This section looks for a density of 10.0 g/cm³, within 0.5 g/cm³, among 12 crystals of space group I4/mmm. We compute the density of each candidate separately, with PET-OMat-S in UPET 0.3.1.

For all candidates, the mean atomic mass is known in advance. It is given below.

| candidate | mean atomic mass (u) |
|---|---|
| YGa2Pt2 | 123.70 |
| Si2Ge | 42.93 |
| Cs2NaBiI6 | 125.92 |
| YOs2Si2 | 105.11 |
| CrN | 33.00 |
| NbGe3 | 77.70 |
| YBiSbBrO4 | 70.44 |
| Co2NiPt5 | 143.99 |
| YAu2 | 160.95 |
| NbW8 | 173.74 |
| Ta2WC3 | 96.96 |
| BaFe2P2 | 62.19 |

Among crystals of space group I4/mmm, earlier results link a higher mean atomic mass to a higher density in most cases. This guides the search.

1. CrN is calculated first. It gives 6.2 g/cm³.
2. The result is too low. We turn to a higher mean atomic mass and choose BaFe2P2 (62.19 u). It yields 5.7 g/cm³.
3. This result goes the wrong way. By the rule of thumb, BaFe2P2 should have come closer. Clearly the mean atomic mass is not the only factor. The search continues. Since the result is too low, YOs2Si2 comes next. Its mean atomic mass of 105.11 u is higher. The calculation gives 10.3 g/cm³.

This crystal meets the target of 10.0 g/cm³. No more candidates need testing.